**Choosing among phosphorus-doped crystals that contain sulfur by their maximum gaps near the Fermi level**

Among 15 phosphorus-doped crystals that contain sulfur, we look for one with a maximum gap near the Fermi level within 0.02 eV of 0.81 eV. Calculations with PBE+D3(BJ) in the unnamed plane-wave code are run for one candidate at a time.

The table below lists the distance to the site's neighbours of every candidate, taken from earlier calculations.

| candidate | crystal structure | defect | mean distance to neighbours (Å) |
|---|---|---|---|
| BiSb3Te4S2 | R3m | P-doped, cell of 30 atoms | 2.78 |
| W2SeS3 | P3m1 | P-doped, cell of 24 atoms | 2.43 |
| W4SeS7 | P3m1 | P-doped, cell of 48 atoms | 2.41 |
| WS2 | R3m | P-doped, cell of 36 atoms | 2.43 |
| ZrS2 | CdI2 type | P-doped, cell of 27 atoms | 2.58 |
| MoSeS | R3m | P-doped, −3% biaxial strain in the (0001) plane, cell of 36 atoms | 2.40 |
| ZrSeS | C2/m | P-doped, cell of 36 atoms | 2.55 |
| Al2SeS | P-6m2 | P-doped, cell of 72 atoms | 2.30 |
| HfSeS | P3m1 | P-doped, +1.5% biaxial strain in the (0001) plane, cell of 27 atoms | 2.55 |
| SnS2 | CdI2 type | P-doped, +1.6% biaxial strain in the (0001) plane, cell of 27 atoms | 2.61 |
| SnSeS | P3m1 | P-doped, cell of 27 atoms | 2.63 |
| WSeS | P-6m2 | P-doped, cell of 24 atoms | 2.40 |
| Hf2Sn2Se3S5 | Cm | P-doped, cell of 24 atoms | 2.56 |
| MoS2 | P6_3/mmc | P-doped, +0.75% biaxial strain in the (0001) plane, cell of 24 atoms | 2.41 |
| InSbTe2S | R3m | P-doped, cell of 35 atoms | 2.83 |

Among phosphorus-doped crystals that contain sulfur, a larger distance to the site's neighbours mostly goes with a smaller maximum gap near the Fermi level, according to earlier results. We use this to choose the next candidate.

The first candidate is P-doped HfSeS, with a maximum gap near the Fermi level of 0.50 eV.

Too low. A smaller distance to the site's neighbours should help, so the next candidate is P-doped Al2SeS, with a distance to the site's neighbours of 2.30 Å. It gives 0.80 eV.

This crystal meets the target of 0.81 eV within the tolerance, so it is the one we wanted.